We want the biaxial strain in the (001) plane that brings the minimum direct gap of SiGeSn2O8 (P2/m) to 1.083 eV, allowing 0.010 eV either way. Calculations with PBE in the unnamed code settle this. The settings we can compute are limited to 0, +0.75, +1.5 and +2.25 %.

At 0 %, the first run gives 1.170 eV. A first run at the outermost setting gave a value that was too high. The only way to go from there is toward the other end, so we tried +1.5 % next and got 1.007 eV. Following a straight line through the last two runs, the target falls at about +0.80 %. So the next run is at +0.75 %, the nearest available setting, giving 1.085 eV. That is within the tolerance, so the search stops here.